For Li2Co3NiO8 (R3m), a lattice parameter c of 14.108 Å is wanted, within 0.010 Å. The pressure that gives it is found from PBE calculations in VASP. No settings other than 0, 1.5, 3, 4.5 and 6 GPa can be used for the runs.

First, 1.5 GPa is tried. It gives 14.030 Å. The present value is too low. The side to search is set by a known relation: pressure usually shortens the lattice parameters. Accordingly 0 GPa is used. It yields 14.113 Å.

The target of 14.108 Å is therefore reached within the tolerance. The search stops here. The exact target, 14.108 Å, is expected at about 0.09 GPa by interpolation between the runs.